### Effect of biaxial strain in the (001) plane on the volume per atom of Ni4SiGeO8 (F-43m)

Calculations with rigid-ion Morse in LAMMPS locate the biaxial strain in the (001) plane that brings the volume per atom of Ni4SiGeO8 (F-43m) to 9.507 Å³, within 0.020 Å³. Results are available solely for -4.5, -3, -1.5 and 0 %.

At 0 % the result is 9.817 Å³. The value so far is too high. Since stretching a crystal usually gives it more volume, the next run uses -1.5 %, which gives 9.662 Å³.

A linear estimate places the target at about -3.0 %. The run at the nearest setting, -3 %, yields 9.511 Å³. This meets the target within the tolerance and concludes the search.